The maximum zone-centre phonon frequency without LO shift of crystals of space group Cmcm and the choice of a crystal

Here the search runs over 10 crystals of space group Cmcm. The aim is a maximum zone-centre phonon frequency without LO shift of 274.80 cm⁻¹, within 20.00 cm⁻¹, and each candidate is calculated separately with LDA in SIESTA. The mean atomic mass is already known for all candidates. It is listed in the following table.

| candidate | mean atomic mass (u) |
|---|---|
| In | 114.82 |
| Ge3Pb | 106.27 |
| BaGe | 104.98 |
| PbBiClO2 | 96.73 |
| PbSe | 143.09 |
| BaBiClO2 | 82.75 |
| YGe | 80.77 |
| Li2RuSb2 | 71.69 |
| SnSe | 98.84 |
| SiGe3 | 61.49 |

Among crystals of space group Cmcm, a higher mean atomic mass has mostly gone together with a lower maximum zone-centre phonon frequency without LO shift in earlier results, and the search makes use of this. The search starts with In. Its maximum zone-centre phonon frequency without LO shift is 123.65 cm⁻¹. Since the value is too low, the next candidate is PbBiClO2, with a lower mean atomic mass of 96.73 u. Its result is 537.50 cm⁻¹. The two latest results, taken on a straight line, point to a mean atomic mass of roughly 108.21 u. We choose Ge3Pb, whose mean atomic mass of 106.27 u is the nearest remaining, and obtain 264.04 cm⁻¹. The result meets the target of 274.80 cm⁻¹ within the tolerance, and this crystal is the one sought.